On locating a prescribed mean nearest-neighbour distance among crystals of space group P6_3/mmc

Among 12 crystals of space group P6_3/mmc, a crystal is sought whose mean nearest-neighbour distance is 1.89 Å, to within 0.04 Å. For this purpose the mean nearest-neighbour distance is calculated candidate by candidate with PET-OMat-S+D3(BJ) using UPET. The table below lists the known mean atomic mass of each candidate.

\begin{tabular}{lr}
\hline
candidate & mean atomic mass (u) \\
\hline
Ge & 72.6 \\
GeC & 42.3 \\
CsVBr3 & 84.7 \\
InS & 73.4 \\
AlN & 20.5 \\
SiC & 20.0 \\
RbNiCl3 & 50.1 \\
SnC & 65.4 \\
InTe & 121.2 \\
SrReH9 & 25.7 \\
InAgO2 & 63.7 \\
CoAgO2 & 49.7 \\
\hline
\end{tabular}

For crystals of space group P6_3/mmc, a higher mean atomic mass has mostly been found to go with a larger mean nearest-neighbour distance in earlier results, and the choice of the next candidate is guided accordingly.

The first candidate is CsVBr3, for which a mean nearest-neighbour distance of 2.86 Å is obtained.

To lower the result, a crystal with a lower mean atomic mass is required, and AlN, with 20.5 u, is selected. It gives 1.90 Å.

With this, the crystal that was sought has been found.